At which strain along [010] under uniaxial stress does the density of GeSnO4 (Cmmm) come to 6.379 g/cm³, within a tolerance of 0.010 g/cm³? Calculations with PBE+D3, carried out in CP2K 2026.2, are used to answer this. Runs were possible at -1.2, 0, +1.2 and +2.4 % only, and the discussion below is confined to these settings.

A first run is made at 0 %, yielding 6.315 g/cm³.

At −1.2 %, the calculation gives 6.379 g/cm³. This setting was selected because the preceding value was too low and because stretching a crystal usually lowers its density. With this result, the target of 6.379 g/cm³ is met within the tolerance, and the search concludes after two runs.